This search goes through 10 crystals that contain aluminium, calculating one band gap at a time with rev-vdW-DF2 in CP2K, until one comes within 0.060 eV of 3.508 eV.

From earlier calculations, the candidates have the following values of mean nearest-neighbour distance.

| candidate | mean nearest-neighbour distance (Å) |
|---|---|
| AlGaO3 (R3c) | 1.898 |
| AlInP2 (P-4m2) | 2.437 |
| AlGaInP3 (P3m1) | 2.409 |
| Al4SbAs2P (Pmm2) | 2.487 |
| Al2TeSe2 (R3m) | 2.627 |
| AlGa2AsN2 (C222_1) | 2.053 |
| Nb6AlAu (Pm-3) | 2.674 |
| Sc2AlGaN4 (P2/m) | 2.139 |
| AlGaIn4Bi4P2 (C222) | 2.714 |
| LaAl8Cu4 (I4/mmm) | 2.661 |

Among crystals that contain aluminium, earlier results suggest that the band gap is mostly smaller when the mean nearest-neighbour distance is larger. The search makes use of this trend.

The search starts with LaAl8Cu4, which gives 0.000 eV. The value lies below the target. We therefore choose a crystal with a smaller mean nearest-neighbour distance, namely AlGaO3 (1.898 Å), which gives 3.525 eV. Since this is close enough to 3.508 eV, we have found the crystal and stop here after two runs.